Which share of K replaced by Li brings the mean nearest-neighbour distance of K (bcc) to 4.54 Å? We accept results within 0.08 Å. Each run is done with GPAW at the SCAN level. Runs can be done at 0, 25, 50, 75 and 100 % and nowhere else. Any answer has to come from one of these settings.

Run 1 is at 25 % and gives 4.20 Å.

The result lies below the target. A second run at 75 % should show the direction. It gives 3.50 Å.

A linear estimate from the last two points puts the target near 1 %. We run 0 %, the closest setting. It gives 4.55 Å.

The result falls within the tolerance. The search is done, with three runs in total.